Out of 9 crystals that contain silver, which one comes to a volume per atom of 17.50 Å³, within 0.30 Å³? We check the candidates one after another with PBE+U in VASP 6.6.1. The table below gives the mean atomic mass, which is known for all candidates:

| candidate | structure | mean atomic mass (u) |
|---|---|---|
| FeAg2F5 | I4_1/amd | 45.8 |
| VAgO3 | Cm | 41.4 |
| Mn3Ag2BiO8 | R-3m | 51.3 |
| GdIn3AgRh | Pmma | 118.7 |
| CrAg8O6 | P6_3cm | 67.4 |
| Eu2Y4Ga17Ag5 | C2/m | 85.1 |
| CrAg2SiO5 | P4/nmm | 41.8 |
| V2AgPdF11 | P-1 | 35.0 |
| MnFe2Ag6O6 | C2/c | 60.7 |

Earlier results for crystals that contain silver offer a useful guide: those with a higher mean atomic mass mostly have a larger volume per atom as well.

We start with CrAg2SiO5, which comes out at 12.72 Å³.

The value lies below the target. A crystal with a higher mean atomic mass should help, so Eu2Y4Ga17Ag5 (85.1 u) is next, giving 19.88 Å³.

The last two results, joined by a straight line, reach the target at a mean atomic mass of about 70.7 u. Among the remaining crystals, CrAg8O6 is nearest with 67.4 u, giving 15.47 Å³.

So the search closes without a find. To reach the target of 17.50 Å³, the guiding rule and the numbers gathered so far call for a mean atomic mass between 67.4 u and 85.1 u. None of the candidates left to try sits there, and the nearest value we saw was 15.47 Å³, for CrAg8O6.